### Reaching a set linear thermal expansion coefficient at 300 K in Rh (fcc) by changing the pressure

For Rh (fcc), which pressure brings the linear thermal expansion coefficient at 300 K to 5.83 ×10⁻⁶/K, within 0.20 ×10⁻⁶/K? We calculate it with PET-OMAD-S, using UPET. Any run has to use one of 0, 5, 10, 15 and 20 GPa. Settings in between are not available.

Run one, at 0 GPa: 8.27 ×10⁻⁶/K. The first run used an end of the available range and gave a value above the target. Only settings on one side remain, so 10 GPa is run next. It gives 7.02 ×10⁻⁶/K. Drawing a line through the last two points puts the target near 19.5 GPa. We take 20 GPa, the closest option, and get 4.53 ×10⁻⁶/K. From the last two runs, a straight line gives about 14.8 GPa. Closest available is 15 GPa, which gives 5.74 ×10⁻⁶/K. That lands within the tolerance around the target 5.83 ×10⁻⁶/K, and we stop.